This search looks for a density of 5.0 g/cm³, within 0.4 g/cm³, among 11 crystals that contain gallium, calculating one candidate at a time with LDA in ABINIT.

Each candidate's mean atomic mass is known in advance and listed below.

| candidate | mean atomic mass (u) |
|---|---|
| GaPt5P (P4/mmm) | 154 |
| Al3GaO6 (R3) | 25 |
| ScGaIn2N4 (R-3m) | 50 |
| GaAlSb2 (P-4m2) | 85 |
| Ga2CO (P-6m2) | 42 |
| Al4GaAs5 (Imm2) | 55 |
| VGaFe2 (Heusler) | 58 |
| ZrGaNi2 (Heusler) | 70 |
| GaIn2BiO6 (R3) | 60 |
| GaInN2 (I-42d) | 53 |
| HfGaAu2 (Heusler) | 161 |

The choice draws on earlier results for crystals that contain gallium: there, a higher mean atomic mass usually comes with a higher density.

Candidate one is GaIn2BiO6, at 8.3 g/cm³.

The value exceeds the target, which points to a lower mean atomic mass. Al3GaO6, with 25 u, gives 4.8 g/cm³.

This crystal is the one sought, and the search ends.